## Which strain along [100] under uniaxial stress yields the wanted effective hole mass for BeO (P4_2/mnm)

Task: find the strain along [100] under uniaxial stress at which the effective hole mass of BeO (P4_2/mnm) reaches 1.566 mₑ, within 0.020 mₑ. Calculations with LDA in GPAW answer this. Structures come from an earlier relaxation with HSE06. The available settings are -3, -2, -1 and 0 %, and nothing in between can be run.

Run one: 0 %, giving 1.178 mₑ.

Run one took an extreme setting and fell short. Settings on one side are all that is left. Trying -1 % gives 1.191 mₑ.

The change helped but did not suffice. At -2 %, further along, the value is 1.374 mₑ.

From the last two runs, a linear estimate gives roughly -3.0 %. -3 % is the nearest setting on offer, and it yields 1.580 mₑ.

Close enough to 1.566 mₑ. The search stops after four runs.

All runs described above are listed below in the order they were made.

```json
[
  {"strain (%)": 0, "hole mass (mₑ)": 1.178},
  {"strain (%)": -1, "hole mass (mₑ)": 1.191},
  {"strain (%)": -2, "hole mass (mₑ)": 1.374},
  {"strain (%)": -3, "hole mass (mₑ)": 1.580}
]
```